I looked for a formation energy of -3.10 eV/atom, within 0.10 eV/atom, among 14 crystals that contain zirconium. Each candidate was calculated in turn, using LDA in CP2K. These are the mean nearest-neighbour distances from earlier calculations, one per candidate.

| candidate | structure | mean nearest-neighbour distance (Å) |
|---|---|---|
| ZrO2 | rutile | 2.0793 |
| ZrZn3 | Cu3Au type | 2.8012 |
| ZrSnO4 | I4_1/a | 1.9841 |
| ZrSi3O8 | P3m1 | 1.6285 |
| ZrTe5 | Cmcm | 2.8873 |
| ZrTiS4 | P-3m1 | 2.4599 |
| ZrO2 | Pca2_1 | 2.0531 |
| ZrCo2Si2 | I4/mmm | 2.3301 |
| ZrSiS | P4/nmm | 2.5689 |
| ZrAl | Cmcm | 2.7186 |
| Zr2SeS3 | P3m1 | 2.5488 |
| ZrTiS4 | P2_1/m | 2.4470 |
| ZrSi2O6 | C222 | 1.6453 |
| Zr2CN | Pm | 2.2777 |

Earlier results for crystals that contain zirconium show that those with a larger mean nearest-neighbour distance mostly have a higher formation energy. I used that to pick the next candidate.

ZrAl came first, with a result of -0.49 eV/atom. Too high. Next was ZrSnO4, with a smaller mean nearest-neighbour distance of 1.9841 Å. The result was -2.80 eV/atom. The result was above the target. So I went to a smaller mean nearest-neighbour distance and chose ZrSi2O6 (1.6453 Å). That gave -3.11 eV/atom. That matches -3.10 eV/atom within the tolerance. This is the one. It took three runs.